For In2Cu3Bi (Amm2), the question is what pressure gives a mean nearest-neighbour distance of 2.6249 Å, within 0.0020 Å. Runs at different settings were calculated in VASP with PBEsol. It should be kept in mind that runs are possible only at 0, 2.5, 5 and 10 GPa.

The value at 0 GPa, the first setting tried, is 2.6378 Å. Because pressure usually brings the atoms closer together, and the value at this point is too high, it makes sense to move to 2.5 GPa. This run gave 2.6285 Å. The last step went the right way but not far enough, so the next run goes further, to 5 GPa. This gives 2.6208 Å. No setting gives a result within the tolerance. The settings 2.5 GPa and 5 GPa are next to each other, and the target of 2.6249 Å falls between their results. Of the two, 2.5 GPa comes closest with 2.6285 Å, and a linear interpolation places the target at roughly 3.7 GPa.